Adjusting the biaxial strain in the (0001) plane to set the band gap of HfSnSe3S (P3m1)

We sought the biaxial strain in the (0001) plane at which HfSnSe3S (P3m1) had a band gap of 0.47 eV, within 0.01 eV, and answered the question with TPSS in VASP. All structures used here had first been relaxed with r2SCAN+D3(BJ). Only the settings -1, 0, +1 and +2 % were open to calculation.

At 0 %, the first calculation yielded 0.37 eV. The value was too low. Since one run alone did not indicate the direction, a second one followed at +2 %, giving 0.53 eV. A linear estimate from the last two runs placed the target near +1.2 %. The run was made at the nearest available setting, +1 %, and gave 0.46 eV. This lay within the tolerance of the target, and the search ended there after three runs.

All calculations mentioned in this section appear below, listed in the sequence in which they were run.

| strain (%) | band gap (eV) |
|---|---|
| 0 | 0.37 |
| 2 | 0.53 |
| 1 | 0.46 |